Among 13 crystals of three elements, the search is for a crystal with an effective electron mass of 0.56 mₑ, allowing 0.03 mₑ. Each candidate's effective electron mass is computed in turn with r2SCAN in VASP 6.6.1. Previous calculations have established the minimum direct gap of all the candidates, which are summarised in the table below.

| candidate | minimum direct gap (eV) |
|---|---|
| LiSbSe2 (R-3m) | 0.9 |
| LiZnF3 (Pnma) | 4.9 |
| CsLi2Sb (Heusler) | 1.5 |
| Zn2CdS3 (P3m1) | 1.9 |
| Ca4As2Se (P-6m2) | 0.6 |
| ZrHf3O8 (Amm2) | 5.1 |
| Pb2SbCl (P3m1) | 0.9 |
| Cs4HgP2 (R-3m) | 1.3 |
| NaCaBr3 (cubic perovskite) | 4.1 |
| Nb2Pb4O9 (P-3m1) | 2.9 |
| K4ZnP2 (R-3m) | 1.4 |
| CsAgO (I4/mmm) | 1.8 |
| KClO3 (R3m) | 5.6 |

In crystals of three elements, as earlier calculations show, a larger minimum direct gap mostly coincides with a larger effective electron mass. The search takes this tendency as its guide.

Beginning with CsLi2Sb, the effective electron mass is found to be 0.40 mₑ. With the value below the target, Nb2Pb4O9 is chosen for its larger minimum direct gap of 2.9 eV. Its result is 0.54 mₑ. This crystal fulfils the requirement, and no further candidates need to be examined.